Target density for WMoSeS3 (R3m) through adjustment of the biaxial strain in the (0001) plane

This section describes a search: at which biaxial strain in the (0001) plane does the density of WMoSeS3 (R3m) come to 6.55 g/cm³, within 0.03 g/cm³? The calculations were done with rev-vdW-DF2, using VASP 6.6.1. We can run the calculation at -3, -1.5, 0, +1.5 and +3 %, and at no other setting.

At 0 %, the first calculation gives 6.80 g/cm³. The result so far is too high, and stretching a crystal usually lowers its density. On that basis the search continues with +1.5 %, which returns 6.66 g/cm³.

The last two points, joined by a straight line, suggest about +2.7 %. We take the nearest available setting, +3 %, which gives 6.53 g/cm³. That is close enough to the target of 6.55 g/cm³, and the search stops after three runs.